### Density of crystals of space group P-3m1 that contain sulfur and selection of a candidate

A crystal with a density of 5.82 g/cm³, within a tolerance of 0.20 g/cm³, is sought among 11 crystals of space group P-3m1 that contain sulfur. Calculations are performed one crystal at a time, with r2SCAN+rVV10 in VASP 6.6.1.

The candidates and their previously known mean atomic masses are as follows.

```
candidate   mean atomic mass (u)
TaSnSe2S2                  86.95
ReSeS                      99.08
Bi4SeS                    157.83
Zr2SN2                     48.50
ZrHfS4                     66.33
VPtSe2S2                   78.01
TiSnS4                     49.14
GeAs4Te6S                  97.50
Zr2TiSe4S2                 67.81
ZrPtSe2S2                  84.73
PtSnS4                     73.67
```

For crystals of space group P-3m1 that contain sulfur, earlier results indicate that the density is mostly higher where the mean atomic mass is higher. The candidates are chosen on this basis. A first calculation for VPtSe2S2 gave a density of 6.63 g/cm³. Since the value was above the target, ZrHfS4 was tried next, with a lower mean atomic mass of 66.33 u. The result was 4.89 g/cm³. A straight line through the last two results put the target at a mean atomic mass of about 72.57 u. Of the remaining candidates, PtSnS4 came nearest (73.67 u) and gave 5.84 g/cm³. This crystal reproduces 5.82 g/cm³ within the tolerance and is therefore the one that was looked for.